**Finding the strain along [001] under uniaxial stress that gives K2MgHfO4 (C2/m) a chosen mean nearest-neighbour distance**

The task is to find the strain along [001] under uniaxial stress at which K2MgHfO4 (C2/m) has a mean nearest-neighbour distance of 2.2748 Å, within 0.0004 Å, using PBE in SIESTA. Calculations are available only at -2, -1, 0, +1 and +2 %.

The first run, at 0 %, gives 2.2730 Å. The value so far is too low. Since stretching a crystal usually moves its atoms apart, the next setting is +1 %, which gives 2.2750 Å. The result is within the tolerance, and no further run is needed. Between the runs, exactly 2.2748 Å corresponds to about +0.90 %.